## Tuning the biaxial strain in the (001) plane to reach a chosen minimum direct gap in ZrSn2Pb3O9 (Pmm2)

Here is the question. At which biaxial strain in the (001) plane does the minimum direct gap of ZrSn2Pb3O9 (Pmm2) reach 3.355 eV, within 0.004 eV? We answer it with HSE06@PBE calculations in GPAW. The structures were relaxed beforehand. That was done with r2SCAN. Nothing between the listed points is computed. The available settings are -0.5, 0, +0.5 and +1 %.

We start at +1 %. The result is 3.292 eV. At the extreme setting used first, the computed value is too low. The remaining settings lie on a single side, and +0.5 % is taken next. It gives 3.328 eV. Use the last two points for a linear estimate. That gives about +0.12 %. The available setting nearest to it is 0 %, with 3.358 eV. This meets the target 3.355 eV within the tolerance. No more runs are needed.